Calculations with r2SCAN in the unnamed plane-wave code serve to find the pressure at which the Drude plasma energy of Na (bcc) equals 7.4 eV within 0.1 eV. No settings other than 0, 2, 4 and 8 GPa were accessible to the calculations.

The search starts at 0 GPa, which gives 6.1 eV. The value from the first run, made at an extreme setting, lies below the target. With the search thus confined to one side, 4 GPa follows and gives 7.0 eV.

The step moved toward the target without reaching it. Going further, to 8 GPa, gives 7.4 eV. This is close enough to the target, and three runs suffice.